Among 10 point defects in crystals that contain silicon, we look for one that reaches a defect formation energy of 6.0 eV, within 0.3 eV, calculating each candidate with PBE in VASP.

We know the outward shift of the neighbours of each candidate from earlier calculations, and the table shows these values.

```
candidate   crystal structure                                                                                      defect  mean outward shift of neighbours (Å)
NbWSi4                   C2/m                                                          Si-on-W antisite, cell of 36 atoms                                  0.07
HfTi2Si3C6               P31m                                                                Ti vacancy, cell of 35 atoms                                  0.00
HfPtSi                   Pnma                                                                Hf vacancy, cell of 23 atoms                                 -0.03
Si13Ge                    R3m                                                 Si vacancy (site 9 of 13), cell of 41 atoms                                 -0.26
HfSi2SnO8               I-4m2                                           Sn-on-Si antisite (site 2 of 2), cell of 36 atoms                                  0.23
Ti3WSi4                  Pmm2  Si-on-Ti antisite (site 3 of 3), −0.5% biaxial strain in the (001) plane, cell of 32 atoms                                 -0.02
HfSiO4                   Cmmm                                                                Si vacancy, cell of 23 atoms                                  0.34
Ti3NbSi4                 Pmmm                                                  Si vacancy (site 1 of 2), cell of 31 atoms                                 -0.03
Zr2HfTiSi8                 Cm                                                         Ti-on-Zr antisite, cell of 24 atoms                                 -0.05
Si3GeSn2N8                 C2                                                         Ge-on-Sn antisite, cell of 28 atoms                                 -0.15
```

Earlier results for point defects in crystals that contain silicon show that those with a larger outward shift of the neighbours mostly have a higher defect formation energy, and this guides the choice of the next candidate. The search starts with the Si-on-W antisite in NbWSi4, whose defect formation energy comes out as 3.5 eV. Too low, so we pick a crystal with a larger outward shift of the neighbours, namely the Sn-on-Si antisite in HfSi2SnO8 at 0.23 Å. It yields 5.9 eV. The Sn-on-Si antisite in HfSi2SnO8 meets the target with 5.9 eV, after two runs.